## A search over the thickness of a film with (0001) faces for a wanted density of states near the Fermi level of VSi2 (P6_422)

For VSi2 (P6_422), the thickness of a film with (0001) faces is to be found at which the density of states near the Fermi level comes to 0.600 states/eV per atom ± 0.006 states/eV per atom. Each setting is calculated with PBEsol in CP2K 2026.2. Calculations are available only at the following settings: 6.3, 8.4, 10.5 and 12.6 Å.

Starting at 8.4 Å, the result is 0.613 states/eV per atom.

The value is too high so far. To learn how it responds, the next run is at 10.5 Å, giving 0.611 states/eV per atom.

The change was in the right sense but too small. A run further along, at 12.6 Å, returns 0.597 states/eV per atom.

The deviation from the target is now within the tolerance. The search therefore ends after three runs.